For NiAs (NiAs type), the question is which pressure brings the maximum zone-centre phonon frequency without LO shift to 316.8 cm⁻¹ within 2.0 cm⁻¹. Calculations with PBEsol in VASP were used to find out. Because the available runs cover just 0, 5, 10 and 15 GPa, the question can only be answered to the resolution of these settings.

A first run was made at 0 GPa, and the result is 298.3 cm⁻¹.

The first run used the setting at one end of the available range, and the value it gave was too low. This meant that only the settings on one side of it were left to try, so the next run used 5 GPa, which gave 316.6 cm⁻¹. This is close enough to 316.8 cm⁻¹ to meet the tolerance, and so the search ended.